Using UPET 0.3.1 with PET-OMat-S+D3(BJ), candidates among 10 crystals of three elements are calculated one by one until one has a mean nearest-neighbour distance of 2.4311 Å, within 0.0200 Å. Known mean atomic masses of the candidates:

```
candidate  structure  mean atomic mass (u)
W2SeS3         P-3m1                 90.47
MgSnO2          P4mm                 43.75
InB5N6         P-62m                 21.08
Al5Sb3Te3       Pmm2                 80.27
Zr2I3Br3          Pm                100.36
Al5InP6         C222                 36.30
ZnBeSe2         P3m1                 58.08
AlClO           Pmmn                 26.14
Sn4Se3S5        P3m1                 72.67
GaAuCl4         C2/m                 68.08
```

Earlier results for crystals of three elements show that those with a higher mean atomic mass mostly have a larger mean nearest-neighbour distance. This guides the choice.

1. Beginning with Al5InP6 gives 2.3749 Å.
2. The result is below target. Next comes MgSnO2, whose mean atomic mass is higher at 43.75 u, and it gives 2.0576 Å.
3. The result for MgSnO2 moved away from the target, against the rule of thumb. So the mean atomic mass is not all that counts. To bring the value up, Sn4Se3S5 is chosen (mean atomic mass 72.67 u, higher). Result: 2.6351 Å.
4. The last two results, joined by a straight line, point to a mean atomic mass of about 62.45 u. Taking ZnBeSe2, at 58.08 u, gives 2.2798 Å.
5. A straight line through the last two results puts the target at a mean atomic mass of about 64.29 u. Nearest among those left is GaAuCl4 (68.08 u), which gives 2.4340 Å.

It meets the target of 2.4311 Å. This is the crystal sought.